### Biaxial strain in the (001) plane as a control parameter for the strain normal to the plane of Si2GeO6 (C222)

At which biaxial strain in the (001) plane does the strain normal to the plane of Si2GeO6 (C222) reach 1.205 %, within 0.100 %? This section answers the question with PBE calculations in CP2K 2026.2. Calculations are available only at -1, -0.5, +0.5 and +1 %.

The first run, at +0.5 %, gives −0.609 %.

It is known that a crystal that is stretched in a plane usually gets thinner across it. Given a result that is too low, the search continued with −0.5 %, which gave 0.605 %.

A straight line through the previous two results crosses the target at about −0.99 %. Taking the nearest available setting, −1 %, yields 1.201 %.

This lies within the tolerance, and the search ends after three runs.